Finding a wanted volume per atom among crystals of space group P4/mmm

I sought, among 9 crystals of space group P4/mmm, a crystal with a volume per atom of 14.703 Å³ within 0.600 Å³. The volume per atom was computed with r2SCAN in VASP 6.6.1, one candidate at a time.

To guide the search, I use the mean atomic mass, which is known for all candidates and given below.

```
candidate,mean atomic mass (u)
Al2CoRu,53.5
SrZrTi2O6,37.1
Sr2TiPbO6,52.6
ScAlN2,25.0
Hf2ZnIN3,84.5
La6SnPb,144.9
GePbSe2,109.4
SrMn3O4,39.6
SrTi2PbO6,48.7
```

For crystals of space group P4/mmm, previous results indicate that the volume per atom is mostly larger when the mean atomic mass is higher. This tells me which candidate to take next.

For SrTi2PbO6, the first candidate, I obtain 12.108 Å³. The result is below the target. Moving to a higher mean atomic mass, I took Al2CoRu, at 53.5 u, which gives 12.344 Å³. Since the value falls short of the target, the next candidate should have a higher mean atomic mass. I chose Hf2ZnIN3 (84.5 u) and obtained 14.906 Å³. I stop here, since this crystal meets the target of 14.703 Å³.